## Sr4Te3S (Pm-3m): reaching a target electronic permittivity by varying the strain along [001] under uniaxial stress

Which strain along [001] under uniaxial stress gives Sr4Te3S (Pm-3m) an electronic permittivity of 5.908? A result within 0.004 counts as a hit. Runs are made with PBEsol in VASP. Settings in between cannot be run. The allowed settings are -1, 0, +1 and +2 %.

The first run is at +2 %. It gives 5.884.
The first run was made at an extreme setting. Its result was too low. That leaves only the settings on one side. The next choice is +1 %, which gives 5.910.
The value lies within the tolerance. We stop after two runs.
The runs can be interpolated. Exactly 5.908 then corresponds to about +1.08 %.